**Tuning of the minimum direct gap of KMgAs (P4/nmm) by biaxial strain in the (100) plane**

At which biaxial strain in the (100) plane does the minimum direct gap of KMgAs (P4/nmm) come to 1.943 eV, within 0.020 eV? This is answered by HSE06@PBE calculations carried out in GPAW. All structures had been relaxed with PBE before the values were calculated. The settings available for runs are limited to -3, -1.5, 0, +1.5 and +3 %.

A first run is made at +3 %, giving 1.482 eV. The opening run at the outermost setting gave too low a value. The search was accordingly continued on the only side left, with 0 %, for which 1.809 eV was obtained. A linear estimate from the last two runs puts the target near -1.2 %. At -1.5 %, the closest setting available, 1.888 eV is obtained. A straight line through the last two runs reaches the target at about -2.5 %. The nearest available setting is -3 %, which gives 1.954 eV. This result lies within the tolerance of the target value, so no further runs were made.